Adjusting the pressure to reach a required volume per atom of K2GaBO4 (F-43m)

The question is at which pressure the volume per atom of K2GaBO4 (F-43m) reaches 13.172 Å³, within 0.040 Å³. This is answered by calculations with PBEsol in CP2K 2026.2. Runs can only be performed at the following settings: 0, 2.5, 5 and 7.5 GPa.

At 2.5 GPa, a value of 13.441 Å³ is obtained. The value so far is too high. Since pressure lowers the volume per atom, the next run uses 7.5 GPa, which gives 12.950 Å³.

A linear estimate from the last two runs puts the target at about 5.2 GPa. The closest setting available, 5 GPa, was used and gives 13.184 Å³. The result is close enough to the target of 13.172 Å³, and three runs were needed in total.

The runs are summarized in the following table, in chronological order.

```
pressure (GPa)  volume per atom (Å³)
2.5                           13.441
7.5                           12.950
5                             13.184
```